Using UPET 0.3.1 with PET-OMAD-S, we calculate the transverse speed of sound of 16 crystals that contain silicon one at a time until one comes within 0.1 km/s of 4.8 km/s. The candidates and their known mean atomic mass are as follows.

```
candidate	structure	mean atomic mass (u)
Zn4Si3GeN8	P-4	33.2
PtIrSiGe	Pm	122.0
CoSi2	fluorite	38.4
PdPt3Si4	Pm	100.5
ZnSiSb2	P3m1	84.2
Co2IrSi3	P4/mmm	65.7
SiSn	wurtzite	73.4
Hf3Si5C8	P-4	48.2
VWSi4	Cmmm	57.9
Mo2Si5C7	R3m	29.7
Si3GeSn2	Cm	65.7
Re2SiGe	P2_1	118.3
GaCu6Si	Pmm2	59.9
SrMg4Si3	P4/mmm	33.6
Ti7TaSi8	Pmmm	46.3
Si3Ge	P2/m	39.2
```

Among crystals that contain silicon, earlier results indicate that the mean atomic mass and the transverse speed of sound tend to move in opposite directions. This is used to guide the choice.

The first candidate is Si3GeSn2, with a transverse speed of sound of 2.5 km/s.

The last result is too low, which points to a crystal with a lower mean atomic mass. For Zn4Si3GeN8, with 33.2 u, we get 4.6 km/s.

A linear estimate through the two most recent results gives a mean atomic mass of about 30.1 u. Of the candidates still available, Mo2Si5C7 lies nearest at 29.7 u, and its result is 4.8 km/s.

That makes it the crystal the search was after, and it ends after three runs.